# ScInN2 (P3m1): search over biaxial strain in the (0001) plane for a target density

Using PBEsol in Quantum ESPRESSO 7.5, I vary the biaxial strain in the (0001) plane until the density of ScInN2 (P3m1) is 5.34 g/cm³ to within 0.01 g/cm³. I can only run the calculations at -3, -2, -1 and 0 %.

The first run, at −2 %, gives 5.37 g/cm³. Result is too high. From physics, stretching a crystal usually lowers its density. Next I ran 0 %, and it gave 5.28 g/cm³. Drawing a straight line through the last two points puts the target near −1.3 %. At −1 %, the nearest available, the result is 5.32 g/cm³. End of search, no setting found. The results for the neighbouring settings −2 % and −1 % bracket 5.34 g/cm³, yet both miss the tolerance. Best is −1 %, giving 5.32 g/cm³. By linear interpolation the target would sit near −1.4 %.